This section searches 14 crystals that contain lanthanum for a formation energy of −0.8660 eV/atom, within 0.1000 eV/atom. Calculations are done individually with SIESTA, using PBE.

Values of volume per atom for each candidate, from earlier calculations, are listed below.

```
candidate           volume per atom (Å³)
LaIr3Si2 (P6/mmm)                   17.1
La2MgIn9 (P-3m1)                    27.4
LaFeBi2O6 (R3)                      15.5
La2SnPbO6 (R-3)                     16.9
LaPb2PS6 (C2/m)                     24.2
LaGaO3 (Imma)                       12.3
La2AlRuO6 (P4/mmm)                  11.9
La2InNi2 (P4/mbm)                   22.6
LaLu5Al2O12 (Cm)                    13.2
Li2LaAl (Heusler)                   21.6
LaScSi2Ge2 (P2)                     21.3
SrLaAlO4 (I4mm)                     13.0
LaZn3O4 (P-43m)                     14.8
La3ScSi4Ge4 (C222)                  22.3
```

Earlier results show that formation energies of crystals that contain lanthanum mostly rise with their volumes per atom. The choice of candidates follows this.

For La3ScSi4Ge4, the first candidate, the calculated formation energy is −0.5497 eV/atom.

Since the value is above the target, LaScSi2Ge2 is chosen next for its smaller volume per atom of 21.3 Å³. It yields −0.4356 eV/atom.

The result for LaScSi2Ge2 does not follow the trend in volume per atom. The search is continued with this in mind. Since the value is above the target, LaIr3Si2 is chosen next for its smaller volume per atom of 17.1 Å³. It yields −0.9234 eV/atom.

With this result the target of −0.8660 eV/atom is met. This is the crystal sought.